## Search among crystals of four elements for a given Debye temperature

I searched 11 crystals of four elements for a Debye temperature of 179 K within 10 K. The Debye temperature of each candidate was computed individually with PET-OMat-S+D3(BJ) in UPET 0.3.1.

The table below lists the mean nearest-neighbour distance of each candidate, taken from earlier calculations.

| candidate | structure | mean nearest-neighbour distance (Å) |
|---|---|---|
| Mg3Zn3Te2Se4 | Cm | 2.519 |
| In2BAs2P | I-4m2 | 2.362 |
| AlGa2In3Sb6 | P3m1 | 2.718 |
| AlGa5As2P4 | Cm | 2.372 |
| YAlInN3 | P2_1 | 2.000 |
| LiGa2AgS4 | I-42m | 2.333 |
| Al2GaP2N | P3m1 | 2.152 |
| GaIn4Sb3As2 | Cm | 2.636 |
| MgZn2Cd2Te5 | R3m | 2.709 |
| YScGaN3 | P3m1 | 2.245 |
| AlGa3In2N6 | Cm | 1.967 |

The choice was guided by earlier results for crystals of four elements, in which a larger mean nearest-neighbour distance mostly came with a lower Debye temperature.

I began with LiGa2AgS4, which gave 294 K. The value was too high. Mg3Zn3Te2Se4 has a larger mean nearest-neighbour distance (2.519 Å) and gave 224 K. From the last two results, a linear estimate pointed to a mean nearest-neighbour distance of about 2.639 Å. Among the remaining candidates, GaIn4Sb3As2 was closest, with 2.636 Å, and its result was 212 K. This is too high, so I turned to a crystal with a larger mean nearest-neighbour distance: MgZn2Cd2Te5, whose mean nearest-neighbour distance is 2.709 Å. It gave 174 K. That places the crystal within the tolerance, and the search among the candidates ended there.